Here I looked for the thickness of a film with (11-20) faces that gives MgZnSeS (P3m1) a mean nearest-neighbour distance of 2.370 Å, allowing a deviation of 0.002 Å. All runs used MACE-MPA-0+D3(BJ) in MACE. Since the calculations can only be done at 4, 6.1, 8.1 and 10.1 Å, the question really comes down to which of these settings gets closest.

A first run at 4 Å gives 2.338 Å. Starting at an extreme setting has a useful consequence here: the value was too low, so every remaining candidate lies on the same side. The next run used 6.1 Å and returned 2.365 Å. The value moved toward the target, though not far enough. Going further, to 8.1 Å, gives 2.370 Å. That is within the tolerance, so the search stops here.